Locating the biaxial strain in the (001) plane at which SrS (rock salt) attains a given volume per atom

At which biaxial strain in the (001) plane does the volume per atom of SrS (rock salt) come to 26.58 Å³, within 0.07 Å³? This was determined from PBE+D3(BJ) calculations performed in CP2K 2026.2. Runs are available at -1.5, -0.75, 0, +0.75 and +1.5 % and at no other settings.

An initial calculation at 0 % returned 26.98 Å³. It is known that stretching a crystal usually gives it more volume. With the current value too high, the search moved to −1.5 %, where the result was 26.28 Å³. From a linear estimate through the last two runs, the target should be reached at roughly −0.86 %. At −0.75 %, the closest accessible setting, the value was 26.63 Å³. The result is within the tolerance, and no further runs were needed. In total the search took three runs.